Matching a wanted volume per atom for TiAlCo2 (P4/mmm) by adjusting the biaxial strain in the (001) plane

The task is to find the biaxial strain in the (001) plane that puts the volume per atom of TiAlCo2 (P4/mmm) at 12.371 Å³, with a tolerance of 0.010 Å³. We calculate with PBE, using Quantum ESPRESSO. The available settings are -1, 0, +1 and +2 %. There are no runs at any other setting.

We start at +2 %. That gives 12.644 Å³. Current value: too high. The physics says that stretching a crystal usually gives it more volume, so the next setting is 0 %, and it yields 12.514 Å³. Right direction, too short a step. So we go on to -1 %, which gives 12.367 Å³. That is close enough to 12.371 Å³, within the tolerance, so the search ends after three runs.